**Selecting a crystal by band gap among crystals that contain sodium**

The aim is to find, among 15 crystals that contain sodium, one with a band gap of 1.30 eV, within 0.10 eV. Candidates are calculated one at a time with LDA in ABINIT. Before these calculations, all structures were relaxed with PBEsol.

The mean atomic mass of each candidate is already known and is listed below.

| candidate | structure | mean atomic mass (u) |
|---|---|---|
| NaInS2 | R-3m | 50.5 |
| NaSbO3 | R-3 | 38.5 |
| NaTaO3 | P4/mbm | 50.4 |
| Na3ScIn2S6 | C2/m | 44.7 |
| NaBiS2 | I4_1/amd | 74.0 |
| NaReO4 | I4_1/a | 45.5 |
| NaNbN2 | R-3m | 36.0 |
| BaNaZrNbO6 | F-43m | 44.0 |
| NaInSi2O6 | C2/c | 29.0 |
| Na4H3F | P4/mmm | 14.2 |
| Na2LiN3O6 | Imm2 | 15.9 |
| Na2AlBS4 | I-4 | 26.5 |
| NaAlAgBS4 | I-4 | 37.1 |
| Na3AsS4 | P-43m | 34.0 |
| BaNaNbSnO6 | F-43m | 46.8 |

In earlier results for crystals that contain sodium, crystals with a higher mean atomic mass mostly show a smaller band gap, and the candidates are chosen accordingly.

First, Na4H3F is calculated, giving 3.60 eV. Since the result is too high, NaInS2 is chosen for its higher mean atomic mass (50.5 u). It gives 1.65 eV. Too high. Next comes NaBiS2, whose mean atomic mass is higher at 74.0 u, and it gives 0.73 eV. The search ends without a match. Based on the results so far and the rule guiding the search, the wanted crystal should have a mean atomic mass between 50.5 u and 74.0 u, but none of the untried candidates falls in that range. The closest result was that of NaInS2, at 1.65 eV.